Question: at which pressure does the density of Zr4GeO10 (I4/mmm) reach 6.57 g/cm³, within 0.02 g/cm³? Calculations with PET-OMAD-S in UPET are used to find out. Calculations are limited to 0, 4, 8, 12 and 16 GPa.

The first setting tried is 0 GPa, which gives 6.29 g/cm³. Pressure raises the density. With the value too low, that points to 4 GPa as the next setting. Result: 6.39 g/cm³.

The last two runs, joined by a straight line, put the target near 11.2 GPa. Next is 12 GPa, the nearest available, with 6.57 g/cm³. Close enough to 6.57 g/cm³. Stopped after three runs.